Here we're looking for the pressure that gives ZnAg2SnS4 (I-42m) a mean nearest-neighbour distance of 2.3566 Å, within 0.0030 Å. The calculations are done with HSE06 in VASP. We can only run it at 0, 1.5, 3, 4.5 and 6 GPa, so those are the settings to pick from.

Our first run is at 0 GPa, and it comes out at 2.4251 Å. The value so far is too high, and we know that pressure usually brings the atoms closer together. That points us to 3 GPa, which gives 2.3875 Å. A straight line through the last two runs hits the target at about 5.5 GPa. The nearest setting we can use is 6 GPa, which gives 2.3570 Å. That lands inside the tolerance around the target of 2.3566 Å, so we stop.